# Selecting among crystals of space group I-42m by mean nearest-neighbour distance

Goal: a mean nearest-neighbour distance of 2.6646 Å, within 0.0300 Å, among 10 crystals of space group I-42m. Candidates are calculated singly with PET-OMat-S in UPET.

For all candidates, the mean atomic mass is known in advance:

| candidate | mean atomic mass (u) |
|---|---|
| LaAl2BiO6 | 49.8 |
| LaYGa2O6 | 46.3 |
| In2HgTe4 | 134.4 |
| ZnGa2GeN4 | 41.7 |
| NaHf2BiO6 | 68.5 |
| NaAlHg2S4 | 72.4 |
| CdCu2I4 | 106.7 |
| Al2GaInN4 | 36.8 |
| Rb3TaSe4 | 94.2 |
| Mg2AlCuTe4 | 81.2 |

Earlier results hold a useful trend for crystals of space group I-42m. Their mean nearest-neighbour distances mostly rise with their mean atomic masses, so a higher mean atomic mass points to a larger mean nearest-neighbour distance, and this guides the choice. We start with NaAlHg2S4 and obtain 2.4134 Å. Below the target: the next choice is CdCu2I4, with a higher mean atomic mass of 106.7 u, giving 2.6686 Å. Its value matches the target of 2.6646 Å within the tolerance, so this is the crystal we were looking for.